We look for a crystal with a minimum direct gap of 2.58 eV within 0.10 eV among 11 crystals with the spinel structure. Each candidate gets its own LDA calculation in CP2K 2026.2. All structures were relaxed with PBEsol before these calculations.

For each candidate, the mean atomic mass is already known:

| candidate | mean atomic mass (u) |
|---|---|
| ZnIn2S4 | 60.5 |
| ZnCo2S4 | 44.5 |
| ZnGa2O4 | 38.4 |
| MgIn2S4 | 54.6 |
| Sc2CdO4 | 38.0 |
| ZnAl2O4 | 26.2 |
| Ga2CdO4 | 45.1 |
| Zn2SiO4 | 31.8 |
| In2CdO4 | 58.0 |
| Sc2ZnO4 | 31.3 |
| Mg2SiO4 | 20.1 |

Earlier results for crystals with the spinel structure show that those with a higher mean atomic mass mostly have a smaller minimum direct gap. We use this to guide the choice.

1. The first candidate is Ga2CdO4, and its minimum direct gap comes out as 1.75 eV.
2. The value lies below the target, so the next candidate has a lower mean atomic mass: Sc2CdO4 at 38.0 u, giving 2.75 eV.
3. A linear estimate from the last two results suggests a mean atomic mass of roughly 39.2 u. The closest remaining candidate is ZnGa2O4 (38.4 u), which yields 2.68 eV.

That matches the target 2.58 eV within the tolerance, and the search stops at this crystal after three runs.